The task: among 11 crystals that contain titanium, find one with a maximum zone-centre phonon frequency without LO shift of 580 cm⁻¹, within 20 cm⁻¹. Each candidate is calculated in turn with PET-OMAD-S in UPET. Below is the bulk modulus of each candidate, taken from earlier calculations.

```
candidate          bulk modulus (GPa)
Zr2HfTiN4 (P2/m)                  247
Ti2NbRu3 (P4/mmm)                 217
Ti3PtGe4 (Pm)                     126
Ti2NbCN2 (I4mm)                   268
TiTaSiGe (Pmm2)                   150
TiTa4NbC6 (Cm)                    289
Ti2Ta4WC7 (Cm)                    289
TiAl4Mo (Amm2)                    120
TiAlIrRu (F-43m)                  221
TiMoN2 (P-3m1)                    305
TiBeSi (P6_3/mmc)                 126
```

For crystals that contain titanium, earlier results help. When the bulk modulus is higher, the maximum zone-centre phonon frequency without LO shift is mostly higher as well. The choice follows this trend. For TiAl4Mo, the first candidate, the calculation gives 367 cm⁻¹. That is too low. So a crystal with a higher bulk modulus comes next: Ti2NbRu3, whose bulk modulus is 217 GPa. It gives 338 cm⁻¹. Ti2NbRu3 did not follow the trend. Its result lies further from the target. Clearly bulk modulus is only part of the picture. The search goes on. To raise the result, a crystal with a higher bulk modulus is taken: TiMoN2 (305 GPa). Its result is 587 cm⁻¹. The result matches 580 cm⁻¹ within the tolerance. The search among the crystals stops here.